Data for crystals of space group Cm: locating a given band gap

Calculations with mBJ in VASP are used to find, among 11 crystals of space group Cm, one whose band gap is 1.7 eV within 0.1 eV. Candidates are taken one at a time. The geometries were taken from an earlier relaxation with r2SCAN. The search is guided by the mean atomic mass, known for all candidates and given below.

| candidate | mean atomic mass (u) |
|---|---|
| Si5Ge3Sn2 | 59.57 |
| ScGa3O6 | 35.01 |
| Al2In4AsPN4 | 56.26 |
| Al3GaIn2SbAs5 | 73.06 |
| AlIn2BSb4 | 94.31 |
| AlGaIn2S5O | 50.26 |
| TiGeN2O | 32.90 |
| AlIn2BAs4 | 70.89 |
| AlIn2BP4 | 48.92 |
| YScB4N6 | 21.76 |
| MgCd2O3 | 49.52 |

The choice is guided by earlier results for crystals of space group Cm: within that group, those with a higher mean atomic mass mostly show a smaller band gap.

First, Al3GaIn2SbAs5 is calculated, giving a band gap of 1.3 eV. Since the result falls short of the target, AlIn2BAs4 is chosen next for its lower mean atomic mass of 70.89 u. Its value is 0.2 eV. The result for AlIn2BAs4 moved away from the target, against the rule of thumb, so mean atomic mass is not all that counts. The search continues. Since the result falls short of the target, AlGaIn2S5O is chosen next for its lower mean atomic mass of 50.26 u. Its value is 1.7 eV. The crystal sought has therefore been found, after three runs.